**Matching a wanted minimum direct gap within a set of crystals of two elements**

Which of 13 crystals of two elements has a minimum direct gap of 2.82 eV, within 0.10 eV? We calculate the minimum direct gap for one candidate at a time, with optB88-vdW in CP2K. We did not relax the structures again. They had been relaxed with PBE+D3(BJ) before.

Each candidate's mean atomic mass is known in advance. It is listed below.

\begin{tabular}{lr}
\hline
candidate & mean atomic mass (u) \\
\hline
AuBr (P4\_2/ncm) & 138 \\
HfCl4 (P2/c) & 64 \\
SnCl4 (P2/c) & 52 \\
WS2 (P6\_3/mmc) & 83 \\
WS2 (R3m) & 83 \\
ZrCl4 (P2/c) & 47 \\
GaSe (P6\_3mc) & 74 \\
GaSe (P-6m2) & 74 \\
Nb2O5 (P2\_1/m) & 38 \\
GaSe (R3m) & 74 \\
AuBr (I4\_1/amd) & 138 \\
GaSe (P6\_3/mmc) & 74 \\
Sb2Te3 (Pnma) & 125 \\
\hline
\end{tabular}

Earlier results for crystals of two elements show a pattern. Those with a higher mean atomic mass mostly have a smaller minimum direct gap. We use this to choose the next candidate.

1. First we calculate GaSe (P6_3mc). Its minimum direct gap is 0.71 eV.
2. This is too low. So we pick a crystal with a lower mean atomic mass: Nb2O5, with 38 u. It gives 2.88 eV.

So this is the crystal we were looking for.